At what biaxial strain in the (001) plane does the in-plane stress of TiNbAl2Ru4 (P4/mmm) come to −6.59 GPa, within 0.90 GPa? To answer this, we carried out r2SCAN calculations with VASP 6.6.1. The setting can take only the values -2, -1, +1 and +2 %, and no other values were available for the calculations.

The search begins at −2 %, with a result of −9.02 GPa. Our value is too low. We know that more stretching needs more tensile stress, so the next setting to try is −1 %, and it yields −4.41 GPa. No available setting meets the tolerance. The results for −2 % and −1 %, which are neighbours, bracket the target of −6.59 GPa, and of the two, −1 % comes closest with −4.41 GPa. Linear interpolation puts the target at about −1.5 %.